# A wanted bulk modulus among crystals of space group P4/mmm that contain nitrogen

Which of 11 crystals of space group P4/mmm that contain nitrogen has a bulk modulus of 34 GPa, within 8 GPa? Candidates are calculated one by one with PET-OMat-S in UPET. Candidates and their formation energy, from earlier calculations:

| candidate | formation energy (eV/atom) |
|---|---|
| VWN2 | -0.45 |
| Mn6Ni2CN | -0.11 |
| Mg6Zn2AlN | 0.18 |
| HfTiN2 | -1.78 |
| Lu5Y2GaN8 | -1.61 |
| Ti3Nb2MoN6 | -1.21 |
| Mn6Cd2CN | -0.06 |
| YHfN2 | -1.76 |
| TiAlCN | -0.87 |
| Mn6Co2CN | -0.08 |
| Mg2Mn2N | 0.00 |

Earlier results for crystals of space group P4/mmm that contain nitrogen show that a higher formation energy mostly goes with a lower bulk modulus. This guides the choice.

The first candidate is Lu5Y2GaN8. Its bulk modulus comes out as 163 GPa. Too high. A crystal with a higher formation energy comes next: VWN2, at -0.45 eV/atom. It gives 322 GPa. The result for VWN2 moved away from the target, against the rule of thumb. Formation energy is not all that counts. To bring the value down, the next candidate has a higher formation energy: Mg6Zn2AlN (0.18 eV/atom). It returns 36 GPa. Done in three runs: this crystal is the one that was looked for.